### Crystals of space group Cm screened for volume per atom

We calculate the volume per atom of 12 crystals of space group Cm one after the other with PBEsol in VASP 6.6.1, until a value lies within 0.700 Å³ of 13.493 Å³. Known values of mean atomic mass for all candidates:

```
candidate     mean atomic mass (u)
Mg5TeSeS3                    42.43
Au4Pb2SbP3                  141.70
NiPt3Si4                     94.53
Zr3GeO8                      39.52
In2Se2S                      83.93
Mg3Zn4O7                     31.89
Ba3SrHg2Bi4                 173.67
Al4Ga2Sb3As3                 69.79
Ga4InSb2As3                  86.20
Y3AlSi6N8O6                  27.93
Nb3AlC2N2                    44.72
Na3AuH4O4                    27.83
```

Among crystals of space group Cm, a higher mean atomic mass has mostly gone with a larger volume per atom in earlier results, and the search uses this as a guide.

We start with Au4Pb2SbP3: 22.768 Å³.

The result exceeds the target. Moving to a lower mean atomic mass, we take NiPt3Si4 (94.53 u), which gives 14.123 Å³.

This value matches the target of 13.493 Å³ within the tolerance, so the search ends with this crystal.